**Setting the volume per atom of Zr3HfO8 (Pmm2) through the choice of strain along [100] under uniaxial stress**

At which strain along [100] under uniaxial stress does the volume per atom of Zr3HfO8 (Pmm2) come to 11.69 Å³, within 0.01 Å³? This is determined with SevenNet-l3i5 in SevenNet. The accessible settings are limited to -1.5, -0.75, 0, +0.75 and +1.5 %.

We start at +0.75 %, which gives 11.66 Å³.

The result is too low. It is known that stretching a crystal usually gives it more volume, which points to +1.5 %. The run at +1.5 % gives 11.69 Å³. At +1.5 %, the result of 11.69 Å³ meets the target. The search took two runs.